From 11 crystals that contain hafnium, a crystal is to be identified whose elastic constant C44 is 82.5 GPa, within 6.0 GPa. The elastic constant C44 is obtained one candidate at a time from PET-OMat-S calculations in UPET 0.3.1. Earlier calculations provide the formation energy for every candidate, as shown below.

| candidate | structure | formation energy (eV/atom) |
|---|---|---|
| HfNb2C | P6_3/mmc | -0.31 |
| Hf4Al2CN | P-3m1 | -0.92 |
| HfV | WC type | 0.38 |
| Hf3V2CN4 | R3m | -1.32 |
| Hf2CoNiSi2 | R3m | -0.71 |
| HfTiAl3C4 | P-6m2 | -0.48 |
| Hf2WC3 | I4/mmm | -0.60 |
| GdHf2Ge2 | I4/mmm | -0.59 |
| HfGe5Pb4 | I-4 | 0.32 |
| HfSe | NiAs type | -1.07 |
| HfNi4Sn | F-43m | -0.39 |

Among crystals that contain hafnium, the elastic constant C44 has in earlier results mostly fallen as the formation energy rises, and the search is guided accordingly.

The first candidate is HfGe5Pb4, whose elastic constant C44 comes out as 14.4 GPa.

Since the value is too low, a candidate with a lower formation energy is chosen, namely HfNb2C (-0.31 eV/atom). The calculation gives 22.8 GPa.

The value is too low. Taking Hf4Al2CN next, whose formation energy is -0.92 eV/atom and thus lower, gives 100.0 GPa.

The last two results suggest, by a linear estimate, a formation energy of about -0.78 eV/atom. Hf2CoNiSi2 is closest among those left, at -0.71 eV/atom. It yields 80.9 GPa.

The result matches the target of 82.5 GPa within the tolerance, so this crystal is the one looked for, found after four runs.